The search is for a crystal among 17 crystals that contain arsenic whose maximum zone-centre phonon frequency without LO shift is 200 cm⁻¹, within 20 cm⁻¹. Candidates are calculated one at a time with PBEsol in VASP. For each candidate the volume per atom is already known from earlier work of this kind and appears in the table that follows.

| candidate | volume per atom (Å³) |
|---|---|
| Ga5As2P3 (R3m) | 21.084 |
| AlGa4AsP4 (R3m) | 20.655 |
| B2SbAs (P3m1) | 15.755 |
| AlGa3As3P (Pm) | 22.083 |
| In3Sb2As (I-4m2) | 32.458 |
| AlIn5Sb3As3 (P3m1) | 30.408 |
| AlGaIn4As6 (P3m1) | 26.399 |
| YAlAs2 (P4/mmm) | 21.768 |
| Al3SbAsP (Imm2) | 24.011 |
| Bi3As5 (R3m) | 26.218 |
| SrNi2As2 (I4/mmm) | 17.197 |
| GaSbAsP (P3m1) | 26.678 |
| AlBAsN (P3m1) | 12.358 |
| Al5As2P3 (Imm2) | 21.401 |
| GaIn3As3P (Pmm2) | 26.012 |
| Ga4Sb3As (I-42m) | 27.019 |
| Ga2AsP (Pmn2_1) | 21.322 |

For crystals that contain arsenic, previous results indicate that the maximum zone-centre phonon frequency without LO shift is mostly lower where the volume per atom is larger. The search uses this to select candidates.

1. First, SrNi2As2 is calculated. Its maximum zone-centre phonon frequency without LO shift comes out as 237 cm⁻¹.
2. To bring the value down, a crystal with a larger volume per atom is needed. AlGa4AsP4, with 20.655 Å³, gives 445 cm⁻¹.
3. Contrary to the rule of thumb, the result for AlGa4AsP4 moved away from the target. The volume per atom does not settle the matter, so further candidates follow. To bring the value down, a crystal with a larger volume per atom is needed. Ga4Sb3As, with 27.019 Å³, gives 240 cm⁻¹.
4. Since the value is too high, AlIn5Sb3As3 is chosen next for its larger volume per atom of 30.408 Å³. It yields 333 cm⁻¹.
5. The rule of thumb fails for AlIn5Sb3As3, whose result lies further from the target. Other things besides the volume per atom matter, and the search continues. To bring the value down, a crystal with a larger volume per atom is needed. In3Sb2As, with 32.458 Å³, gives 193 cm⁻¹.

With this result the search is complete after five runs, and this crystal is the one sought.